### Search among films that contain tellurium for a target electron affinity

The aim is to identify which of 9 films that contain tellurium has an electron affinity of 4.003 eV within 0.030 eV. Candidates are calculated one after another with PBE in GPAW 26.7.0. The crystal structures used here had been relaxed beforehand with PBEsol.

For each candidate, the band gap obtained in earlier calculations is shown below.

```
candidate,crystal structure,film,band gap (eV)
ZnCdTeSe(11-20),P3m1,8.6 Å,1.798
NaInTe2(101),I4/mcm,10.8 Å,0.935
InTe(101),I4/mcm,8.1 Å,0.225
HgCdTe2(11-20),P3m1,9.2 Å,1.267
Sn2PbTe2Se(11-20),P3m1,4.4 Å,1.067
CdTe(110),zinc blende,13.8 Å,1.318
RbAuTe(001),Pmma,7.2 Å,1.932
Mg4TeSeS2(11-20),P3m1,6.3 Å,2.604
Zn2HgTe2Se(100),Imm2,8.6 Å,1.234
```

Candidates are selected using a trend found in earlier results for films that contain tellurium: those with a larger band gap mostly have a smaller electron affinity.

The first candidate is HgCdTe2(11-20), for which an electron affinity of 3.863 eV is obtained. The last result falls short of the target. A candidate with a smaller band gap is therefore calculated: Sn2PbTe2Se(11-20) (1.067 eV), which yields 3.403 eV. The result for Sn2PbTe2Se(11-20) moved away from the target, contrary to the rule of thumb, which shows that the band gap is not the only factor. The search is continued. A smaller band gap is sought in the next candidate because the last result lies below the target. This leads to InTe(101), with 0.225 eV, which gives 3.999 eV. The target is thereby met within the tolerance, and this crystal is taken as the one looked for.